Target volume per atom of Cd6SeS5 (Cm): determination of the required share of S replaced by Te

At which share of S replaced by Te does the volume per atom of Cd6SeS5 (Cm) come to 30.13 Å³, within 0.40 Å³? This is answered by PET-OMat-S calculations carried out in UPET. Only 0, 40, 60, 80 and 100 % are supported as settings for new runs.

The first run, at 80 %, gives 33.37 Å³. The value is too high. To find which way to go, a run at 40 % is made, giving 29.92 Å³. Since the target is reached within the tolerance, the search is complete.